Matching a required lattice parameter a among crystals of space group P-4m2 that contain sulfur

Here the task is to find, among 12 crystals of space group P-4m2 that contain sulfur, a crystal with a lattice parameter a of 4.2719 Å, within 0.0300 Å. The lattice parameter a is calculated in UPET with PET-OMAD-S, candidate by candidate.

For all candidates, the mean atomic mass is known beforehand. It is listed below.

| candidate | mean atomic mass (u) |
|---|---|
| Hg2TeS | 140.21 |
| Be2SeS | 32.26 |
| Hg2SeS | 128.05 |
| Cd2TeS | 96.12 |
| Cd3HgS4 | 83.26 |
| Li2CuS2 | 28.31 |
| MgHgS2 | 72.25 |
| Zn6Te4SeS | 84.48 |
| BeHgS2 | 68.43 |
| ZnCd2HgS4 | 77.38 |
| CdZnS2 | 60.48 |
| Zn4Se3S | 66.31 |

Previous results for crystals of space group P-4m2 that contain sulfur show mean atomic mass and lattice parameter a rising mostly together, those with a higher mean atomic mass having a larger lattice parameter a. This guides the selection.

The calculation for the first candidate, MgHgS2, yields 4.1056 Å. Since the value is too low, Cd2TeS is chosen next for its higher mean atomic mass of 96.12 u. It yields 4.3508 Å. A linear estimate from the last two results places the target near a mean atomic mass of 88.44 u. The closest remaining candidate is Zn6Te4SeS, at 84.48 u, which yields 4.1630 Å. Across three runs, the search narrowed the mean atomic mass of the wanted crystal to the interval from 84.48 u to 96.12 u, as the results and the guiding rule require. The candidate list holds no untried crystal in that interval, and the search ends without a result. The closest value obtained was that of Cd2TeS, 4.3508 Å.